The task is to determine the biaxial strain in the (001) plane at which the strain normal to the plane of Pd2SiGe (P2_1) reaches 3.2 %, within 0.6 %. This is addressed by calculations with PET-OMat-S in UPET 0.3.1. Calculations are available only at the following settings: -2.4, -1.2, +1.2 and +2.4 %.

The starting point is +1.2 %. The result there is -2.1 %.

At this stage the result is too low. It is known that a crystal that is stretched in a plane usually gets thinner across it. The search therefore moves to -1.2 %, where the value is 3.4 %. The target of 3.2 % is met at -1.2 %, with 3.4 %, after two runs.